### Search over biaxial strain in the (001) plane for a target minimum direct gap of CdSi2SnO6 (C2/c)

At which biaxial strain in the (001) plane does CdSi2SnO6 (C2/c) reach a minimum direct gap of 3.152 eV, within 0.020 eV? This is determined by calculations with optB88-vdW in SIESTA. All structures had been relaxed beforehand using r2SCAN. Calculations are available only at -2.4, -1.2, 0, +1.2 and +2.4 %.

The search starts at +1.2 %, which gives 3.042 eV. Below target, direction unknown. Next run at 0 %: 3.159 eV. The result matches 3.152 eV within the tolerance. The search ends after two runs.